We require a crystal, from 12 crystals of space group Ima2, whose band gap is 0.930 eV (tolerance 0.200 eV). Each candidate is calculated in turn with CP2K at the PBE level. Previous calculations provide the mean nearest-neighbour distance for each candidate, as follows.

<table>
<tr><th>candidate</th><th>mean nearest-neighbour distance (Å)</th></tr>
<tr><td>SnSiO4</td><td>1.73</td></tr>
<tr><td>InAlSb2</td><td>2.75</td></tr>
<tr><td>HfGeO4</td><td>1.81</td></tr>
<tr><td>HfTaSi</td><td>2.66</td></tr>
<tr><td>GaAlSb2</td><td>2.70</td></tr>
<tr><td>Sr2In2O5</td><td>2.20</td></tr>
<tr><td>Ga2AsP</td><td>2.42</td></tr>
<tr><td>HfWSi</td><td>2.61</td></tr>
<tr><td>SiGeO4</td><td>1.66</td></tr>
<tr><td>HfSiO4</td><td>1.73</td></tr>
<tr><td>GaBSO2</td><td>1.69</td></tr>
<tr><td>In2TeS</td><td>2.84</td></tr>
</table>

In crystals of space group Ima2, earlier calculations show the band gap tending to be smaller when the mean nearest-neighbour distance is larger. Candidates are chosen with this in mind.

The first candidate is HfWSi, with a band gap of 0.000 eV. Next comes Ga2AsP, chosen for its smaller mean nearest-neighbour distance of 2.42 Å because the last result was too low, and it yields 0.669 eV. This is below the target, so a crystal with a smaller mean nearest-neighbour distance was chosen next: Sr2In2O5, whose mean nearest-neighbour distance is 2.20 Å. It gives 0.904 eV. This crystal fits the target, and the search stops here.